We look for an effective hole mass of 0.25 mₑ, within 0.01 mₑ, among 10 crystals that contain lead. Each candidate gets its own PBEsol calculation in FLEUR. Before these calculations, the structures had been relaxed with PBE. The table lists the minimum direct gap of each candidate from earlier calculations.

| candidate | minimum direct gap (eV) |
|---|---|
| Pb2SeS (Pmm2) | 0.4 |
| Cs2SnPbI6 (P4/m) | 1.0 |
| PbTe (rock salt) | 0.8 |
| Si9Pb (I-4) | 1.0 |
| Pb4Te2SeS (Pmm2) | 0.4 |
| Tl2SnPbI6 (P4/m) | 1.0 |
| Zn4PbS5 (I-4m2) | 1.6 |
| PbSe (P6_3/mmc) | 1.1 |
| PbTiO3 (P4mm) | 2.8 |
| Ti2SnPbO6 (P4/mmm) | 1.3 |

Earlier results for crystals that contain lead show that a larger minimum direct gap mostly goes with a larger effective hole mass. This guides the choice among these candidates.

We start with Pb4Te2SeS, which gives 0.12 mₑ. Too low. Next comes Cs2SnPbI6, whose minimum direct gap is larger at 1.0 eV. Its result is 0.15 mₑ. Since the result is too low, the next choice is Ti2SnPbO6, with a larger minimum direct gap of 1.3 eV. The calculation gives 0.40 mₑ. A linear estimate from the last two results points to a minimum direct gap of about 1.1 eV. The closest candidate left is PbSe, with 1.1 eV. Its result is 0.25 mₑ. This is within the tolerance. The search is complete.